Here the question is which of 13 crystals that contain tin has an effective hole mass of 2.849 mₑ, within 0.030 mₑ. To answer it, I calculate the effective hole mass with r2SCAN+rVV10 in VASP, one crystal at a time. From earlier calculations I already know the minimum direct gap of each candidate:

| candidate | minimum direct gap (eV) |
|---|---|
| Zn2GeSn3O6 (P4mm) | 1.715 |
| GeSnSe2 (Pm) | 1.038 |
| SnAsBr (P3m1) | 1.110 |
| Sn3SeS5 (P3m1) | 1.626 |
| Si2SnO6 (C2) | 4.241 |
| GeSnS4 (P-3m1) | 1.357 |
| Sn8TeS7 (Cm) | 1.066 |
| SrSnBr4 (P4/nmm) | 3.180 |
| MgSn5S6 (P4mm) | 0.678 |
| Ge3Sn5O8 (Cm) | 1.988 |
| Hf3SnO8 (Pm-3m) | 1.147 |
| SnPBr (P3m1) | 1.344 |
| Sn4TeSe2S (Pm) | 0.945 |

Earlier results on crystals that contain tin link a larger minimum direct gap to a larger effective hole mass in most cases, and I rely on that when picking candidates.

For Ge3Sn5O8, the first crystal I calculate, the result is 1.095 mₑ. The result lies below the target. Next I take Si2SnO6, with a larger minimum direct gap of 4.241 eV, and obtain 2.863 mₑ. This is the crystal I was looking for, so the search ends here.